Locating a prescribed bulk modulus within crystals of space group Pm

The task is to find a crystal with a bulk modulus of 121.9 GPa, within 8.0 GPa, among 11 crystals of space group Pm. Each candidate is calculated separately with PET-OMAD-S in UPET.

The following table gives the mean nearest-neighbour distance of the candidates. The values come from earlier calculations.

```
candidate	mean nearest-neighbour distance (Å)
TaNbC2	2.1292
HfTiSi4N8	1.7673
AlIn5Sb4AsN	2.5052
AlIn7N8	2.0865
Hf3VAlSi3	2.5379
Al2Ga5In3Sb10	2.6720
Al2Cu3Ag3	2.6261
YAl6GaN8	1.9107
In8As7P	2.6139
ZnIn2SnN4	2.0699
Zr3Hf5C2N6	2.2495
```

Among crystals of space group Pm, a larger mean nearest-neighbour distance has in earlier results mostly gone together with a lower bulk modulus. The search draws on this tendency. A first calculation for Hf3VAlSi3 gives a bulk modulus of 142.7 GPa. The value lies above the target. A larger mean nearest-neighbour distance is called for, and Al2Cu3Ag3, at 2.6261 Å, gives 122.0 GPa. With this result the target is met within the tolerance. This crystal is the answer, and the search took two runs.